Target: a mean nearest-neighbour distance of 2.292 Å ± 0.001 Å for CoSi2 (fluorite). Setting varied: shear strain between [110] and [001]. Method: PBE in Quantum ESPRESSO 7.5. Runs are available only at 0, +2.25, +4.5 and +6.75 %.

We begin at +4.5 % and obtain 2.301 Å. The value exceeds the target. With a single point the direction is unknown, so the next run is at 0 %, giving 2.321 Å. A linear estimate from the last two runs puts the target near +6.5 %. The closest setting available is +6.75 %, and it yields 2.292 Å. The result matches the target of 2.292 Å within the tolerance, so the search stops after three runs.